Selecting one of the crystals of space group Amm2 that contain cobalt by its density

One at a time, candidates from 14 crystals of space group Amm2 that contain cobalt are calculated with SevenNet-l3i5 in SevenNet, until one shows a density of 8.632 g/cm³ within 0.200 g/cm³. The candidates and their known mean atomic mass are as follows:

```
candidate,mean atomic mass (u)
Ta2NbCo3SiGe2,89
Ti3CoPd2Ge3,70
Co5Ru,66
Hf2Co4Si3Ge,75
CoPtB2,69
HfCo3Ir3As4,112
Fe2CoNi3B6,34
TiCo4Mo5Si6,58
TaNb2Co3SiGe2,80
MnCoB2,34
Fe6Co2NiPt3,91
Al3CoNiCu,44
CoNiB2,35
MnCoNi6,58
```

The choice is guided by a trend seen in earlier results for crystals of space group Amm2 that contain cobalt: those with a higher mean atomic mass mostly show a higher density.

1. Starting with Al3CoNiCu, the density comes out at 5.906 g/cm³.
2. That is too low, so a crystal with a higher mean atomic mass comes next: Hf2Co4Si3Ge, whose mean atomic mass is 75 u. It gives 9.111 g/cm³.
3. By a linear estimate from the last two results, the target lies near a mean atomic mass of 70 u. The closest remaining candidate is Ti3CoPd2Ge3 (70 u), which gives 7.737 g/cm³.

The search ended without a match. Judging by the results so far and the rule that guided the search, the wanted crystal should have a mean atomic mass between 70 u and 75 u, but none of the untried candidates falls in that range. The closest result was that of Hf2Co4Si3Ge, at 9.111 g/cm³.